To find which of 11 elemental crystals has a Drude plasma energy of 8.98 eV within 0.20 eV, we run LDA (VWN) calculations in FLEUR MaX-R8.1, one candidate at a time. The geometries were taken from an earlier relaxation carried out with PBEsol.

From earlier calculations, we have the following values of Fermi velocity for the candidates.

| candidate | mean Fermi velocity (×10⁵ m/s) |
|---|---|
| Pd (fcc) | 2.98 |
| Y (fcc) | 3.76 |
| Tc (fcc) | 6.95 |
| Ag (fcc) | 14.17 |
| Rh (fcc) | 6.25 |
| Cu (fcc) | 11.03 |
| La (fcc) | 4.56 |
| Hf (hcp) | 3.82 |
| Os (hcp) | 7.96 |
| Ag (hcp) | 12.89 |
| Ir (fcc) | 8.00 |

The choice is guided by earlier results for elemental crystals: those whose Fermi velocity is higher mostly have a Drude plasma energy that is higher. Starting with Ag (fcc), the calculation gives 9.20 eV. With the result above the target, we try Cu, whose Fermi velocity of 11.03 ×10⁵ m/s is lower. Its result is 9.14 eV. This crystal fits the target of 8.98 eV, which ends the search.